This entry determines, by SCAN calculations in VASP, the biaxial strain in the (001) plane at which CsO2 (I4/mmm) attains a strain normal to the plane of 0.16 % within 0.03 %. The available settings are limited to -2, -1, +1 and +2 %. No other settings can be run.

I start at −2 % and obtain 0.32 %.
I next try −1 %, because the current value is too high and a crystal that is stretched in a plane usually gets thinner across it. The run gives 0.17 %.
This meets the target of 0.16 % within the tolerance, so no further run is needed.